### The Debye temperature of crystals of two elements and the search for a target value

We search 12 crystals of two elements for a Debye temperature of 565.4 K, within 20.0 K, and calculate the Debye temperature for one candidate at a time with PBEsol in SIESTA. The table below lists the mean nearest-neighbour distance for each candidate, taken from earlier calculations.

```json
[
  {"candidate": "SnO2", "structure": "rutile", "mean nearest-neighbour distance (Å)": 2.09},
  {"candidate": "MgSe", "structure": "zinc blende", "mean nearest-neighbour distance (Å)": 2.59},
  {"candidate": "PbTe", "structure": "rock salt", "mean nearest-neighbour distance (Å)": 3.24},
  {"candidate": "ScAl3", "structure": "Cu3Au type", "mean nearest-neighbour distance (Å)": 2.88},
  {"candidate": "SiO2", "structure": "rutile", "mean nearest-neighbour distance (Å)": 1.77},
  {"candidate": "ZnAg3", "structure": "R-3m", "mean nearest-neighbour distance (Å)": 2.76},
  {"candidate": "ZnAu3", "structure": "R-3m", "mean nearest-neighbour distance (Å)": 2.74},
  {"candidate": "ScTe", "structure": "NiAs type", "mean nearest-neighbour distance (Å)": 2.92},
  {"candidate": "MgS", "structure": "zinc blende", "mean nearest-neighbour distance (Å)": 2.47},
  {"candidate": "KPb2", "structure": "cubic Laves", "mean nearest-neighbour distance (Å)": 3.53},
  {"candidate": "WC", "structure": "WC type", "mean nearest-neighbour distance (Å)": 2.20},
  {"candidate": "VMn", "structure": "CsCl type", "mean nearest-neighbour distance (Å)": 2.46}
]
```

Earlier results show a trend for crystals of two elements. When their mean nearest-neighbour distance is larger, their Debye temperature is mostly lower, so I let this guide the choice.

The search opens with PbTe, which gives 185.5 K. Because the result is too low, we move to a smaller mean nearest-neighbour distance and choose MgSe (2.59 Å). Its result is 249.8 K. Since the last value is too low, the next candidate is SnO2, with a smaller mean nearest-neighbour distance of 2.09 Å. We obtain 491.8 K. We fit a straight line to the last two results and obtain a mean nearest-neighbour distance of about 1.94 Å for the target. The closest remaining candidate, SiO2 with 1.77 Å, gives 1159.8 K. For the target of 565.4 K, the rule and the results so far narrow the mean nearest-neighbour distance to the range between 1.77 Å and 2.09 Å. None of the remaining candidates lies in that range, so the search finds no crystal. SnO2's value of 491.8 K is the closest I obtain.